**Screening crystals of two elements for a chosen Young's modulus**

Which of 10 crystals of two elements has a Young's modulus of 244.2 GPa, within 4.0 GPa? I calculated the Young's modulus with MEAM in LAMMPS, one candidate at a time.

The table below lists the volume per atom of each candidate, taken from earlier calculations.

| candidate | structure | volume per atom (Å³) |
|---|---|---|
| NiPt | P4/mmm | 12.994 |
| FePd3 | I4/mmm | 14.238 |
| Fe7Co | P2/m | 11.662 |
| CoNi7 | Fm-3m | 10.952 |
| CoCu3 | Pmmm | 11.771 |
| Ni4Pd | C2/m | 11.831 |
| MnFe7 | P2/m | 11.794 |
| Ni5Pt | P2/m | 11.735 |
| Co3Cu4 | R-3m | 11.625 |
| FePd | WC type | 13.653 |

For crystals of two elements, earlier results indicate that a larger volume per atom mostly goes with a smaller value of Young's modulus, and I chose the candidates with this in mind. For the first candidate, Co3Cu4, the Young's modulus is 170.9 GPa. The result lies below the target, so the next candidate was CoNi7, with a smaller volume per atom of 10.952 Å³. Its result is 243.3 GPa. This crystal is the one I was looking for.